The goal is a strain normal to the plane of 2.591 % for Ta3V8W (R3m), within 0.300 %. We change the biaxial strain in the (0001) plane and calculate the strain normal to the plane with PBE, using VASP. The available settings are -2.4, -1.2, +1.2 and +2.4 %. No other values can be used.

First we calculate at −1.2 %. This gives 1.348 %.

So far the result is too low. We use a known fact here: a crystal that is stretched in a plane usually gets thinner across it. This points to −2.4 %, which gives 2.588 %.

This is close enough to 2.591 %. We stop after two runs.